Search over the shear strain between [1-100] and [0001] for a target band gap in SiO2 (P3_221)

Objective: the shear strain between [1-100] and [0001] at which SiO2 (P3_221) has a band gap of 7.662 eV, to within 0.008 eV. Method: HSE06 as implemented in the unnamed plane-wave code. Calculations are available only at the following settings: 0, +2.25, +4.5 and +6.75 %.

The search starts at 0 %, giving 7.699 eV. An extreme setting was tried first. Its result was too high, which leaves only the settings on one side of it. Of these, +2.25 % is run next and gives 7.659 eV.

This meets the target of 7.662 eV within tolerance, and the search stops. Interpolating between the calculated points, 7.662 eV is reached at about +2.08 %.